Screening crystals that contain magnesium by minimum direct gap

One at a time, 12 crystals that contain magnesium are calculated with WC in Quantum ESPRESSO until one has a minimum direct gap of 1.0 eV, within 0.1 eV. Before these calculations, each structure was relaxed using PBEsol.

The table lists the mean atomic mass of each candidate, which is already known.

| candidate | structure | mean atomic mass (u) |
|---|---|---|
| MgZn5O6 | P3m1 | 37.27 |
| Ca2MgHgI2N2 | Cmm2 | 73.36 |
| MgZnGa4O8 | F-43m | 35.47 |
| CaMg2Sb2 | P-3m1 | 66.44 |
| KMgSb | P6_3mc | 61.72 |
| MgZnTe2 | P-4m2 | 86.22 |
| Mg2AlAgSe4 | I-42m | 62.42 |
| MgTiO3 | cubic perovskite | 24.03 |
| Mg2CrMoO8 | Amm2 | 27.05 |
| MgCd3Se2S2 | Cm | 72.95 |
| MgZn2O3 | C2 | 33.84 |
| Mg2GeSnO6 | R3 | 33.59 |

Earlier results for crystals that contain magnesium show that those with a higher mean atomic mass mostly have a smaller minimum direct gap. This guides the choice here, though the rule is drawn from crystals that contain magnesium only.

First candidate: Ca2MgHgI2N2. It gives 0.8 eV. Since the value is too low, CaMg2Sb2 is chosen for its lower mean atomic mass of 66.44 u. Its result is 1.4 eV. A straight line through the last two results puts the target at a mean atomic mass of about 71.05 u. Of those left, MgCd3Se2S2 comes nearest (72.95 u) and gives 1.0 eV. This is the crystal that was looked for, so the search ends here.